Finding the biaxial strain in the (001) plane at which BN (zinc blende) reaches a target mean nearest-neighbour distance

We sought the biaxial strain in the (001) plane at which the mean nearest-neighbour distance of BN (zinc blende) reaches 1.5658 Å, within 0.0006 Å, using PBEsol calculations in Quantum ESPRESSO. Runs can be carried out only at -0.5, 0, +0.5 and +1 %, with no intermediate settings.

Starting at 0 %, we obtain 1.5620 Å. So far the value is too low. It is known that stretching a crystal usually moves its atoms apart, and the search therefore continues with +0.5 %, for which we obtain 1.5660 Å. The result lies close enough to 1.5658 Å to fall within the tolerance, and no further runs are needed. Interpolated between the runs, the setting giving precisely 1.5658 Å lies at about +0.475 %.